## Searching crystals with the rock-salt structure for one with the wanted lattice parameter a

Here is how I searched 13 crystals with the rock-salt structure for a lattice parameter a of 6.4827 Å, to within 0.0900 Å. Each candidate was calculated separately with r2SCAN in VASP.

Here are the candidates with their mean atomic mass, which I had beforehand:

```
candidate  mean atomic mass (u)
VN                           32
NiSi                         43
GaSb                         96
MnSb                         88
NaI                          75
NdTe                        136
InAs                         95
SnTe                        123
LaSe                        109
FeO                          36
CaSe                         60
SrCl                         62
NbN                          53
```

The choice was guided by earlier results on crystals with the rock-salt structure: those with a higher mean atomic mass mostly also have a larger lattice parameter a.

For NbN, my first calculation, I got 4.4116 Å.

That was too low. I tried NdTe next, with a mean atomic mass of 136 u, which is higher, and found 6.4404 Å.

So this is the crystal I was looking for, and I stopped after two runs.